### Finding the share of As replaced by N that gives GaAs (zinc blende) a chosen lattice parameter a

Calculations with PBEsol in VASP 6.6.1 determine the share of As replaced by N that brings the lattice parameter a of GaAs (zinc blende) to 5.411 Å within 0.060 Å. Of all settings, only 0, 25, 50, 75 and 100 % can be used for runs.

The first run, at 75 %, gives 4.799 Å. The result is too low, but a single run does not give the direction. At 25 %: 5.371 Å. That matches 5.411 Å within tolerance, and the search stops here, after two runs.